At which biaxial strain in the (001) plane does the mean nearest-neighbour distance of CoNi2Si6 (Immm) reach 2.282 Å, within 0.001 Å? Calculations with LDA in VASP 6.6.1 answer this. The possible settings are -1.5, -1, -0.5 and 0 %, and no others.

First result: 2.290 Å, at 0 %. With the value too high and given that stretching a crystal usually moves its atoms apart, the search continues at -1 %: 2.282 Å. This lies close enough to the target of 2.282 Å, and the search is complete after two runs.